Searching crystals of space group P-4m2 for a wanted volume per atom

Which of these 9 crystals of space group P-4m2 has a volume per atom of 17.053 Å³, within 0.700 Å³? The volume per atom is calculated with OFR2 in VASP, one candidate at a time. We already have the mean atomic mass for all candidates, as shown here:

```
candidate,mean atomic mass (u)
Al3BP2N2,22.71
Ga3BP2N2,38.74
Cd2TeSe,107.85
In3AgAs2Te2,107.17
Nb2Co2SiGe,67.40
Mg2TeSe,63.80
AlB2N3,15.10
Si2GeC,35.20
In3BP2N2,55.65
```

The choice is guided by earlier results for crystals of space group P-4m2, where the volume per atom is mostly larger when the mean atomic mass is higher.

The first candidate is Si2GeC, with a volume per atom of 15.077 Å³.

Since that is too low, we pick Ga3BP2N2, whose mean atomic mass is higher at 38.74 u. Its result is 13.402 Å³.

The rule of thumb fails for Ga3BP2N2, whose result is further from the target. So the mean atomic mass alone isn't enough, and the search continues. Since that is too low, we pick In3BP2N2, whose mean atomic mass is higher at 55.65 u. Its result is 16.714 Å³.

This is the crystal the search was after, found after three runs.